A set ionisation energy sought among films that contain arsenic

Calculations with r2SCAN in the unnamed code were run on 10 films that contain arsenic, one at a time, to find one whose ionisation energy reached 4.8 eV within 0.1 eV.

Known from previous calculations, the band gap of the candidates was as follows.

```
candidate            crystal structure                     film  band gap (eV)
Mn2As2O7(110)                     C2/m                   15.7 Å          1.371
LiCu4As3S4(001)                      –  11 Å, Li at the surface          0.227
AlInSbAs(11-20)                   P3m1                   10.8 Å          1.228
GaAlAs2(110)                     I-42d                    6.0 Å          0.617
In3AsP2(11-20)                    P3m1                    6.2 Å          0.867
Cd2Ge2As3P(110)                      –    8 Å, P at the surface          0.885
AlAs(10-10)                   wurtzite                   10.4 Å          1.924
In3Sb2As(010)                     Imm2                   13.8 Å          0.600
CoAs2O6(10-11)                   P-31m                    6.1 Å          1.530
Ga2In2SbAsN2(11-20)                  –   7 Å, Sb at the surface          0.246
```

For films that contain arsenic, earlier results showed band gap and ionisation energy rising together: where the band gap was larger, the ionisation energy was mostly higher as well. The candidates were chosen accordingly. The search began with CoAs2O6(10-11). Result: 6.8 eV. To bring the value down toward the target, a smaller band gap was tried: LiCu4As3S4(001), at 0.227 eV, which gave 4.5 eV. From a straight line through the last two points, the target lay at a band gap of about 0.397 eV. Ga2In2SbAsN2(11-20), at 0.246 eV, was the closest match left, and it gave 4.6 eV. Result too low. Moved to a larger band gap with In3Sb2As(010) (0.600 eV): 4.8 eV. Its result lay within the tolerance, so this was the crystal looked for. The search ended after four runs.